## Finding the strain along [1-100] under uniaxial stress that gives Sb2Te3 (R-3m) a chosen mean nearest-neighbour distance

The question was at which strain along [1-100] under uniaxial stress the mean nearest-neighbour distance of Sb2Te3 (R-3m) reached 3.0300 Å, within 0.0004 Å. We answered it with r2SCAN+D3(BJ) calculations in the unnamed plane-wave code. The available settings were -1.6, -0.8, 0, +0.8 and +1.6 %. No others could be used.

We started at +0.8 %. The result was 3.0314 Å.
So far the result was too high. It is known that stretching a crystal usually moves its atoms apart. That pointed to -0.8 % as the next setting. The run gave 3.0232 Å.
The target lay between the results at -0.8 % and +0.8 %. So we tried 0 %, between them. It gave 3.0303 Å.
That met the tolerance. The search was over after three runs.
The runs, interpolated, put exactly 3.0300 Å at about -0.034 %.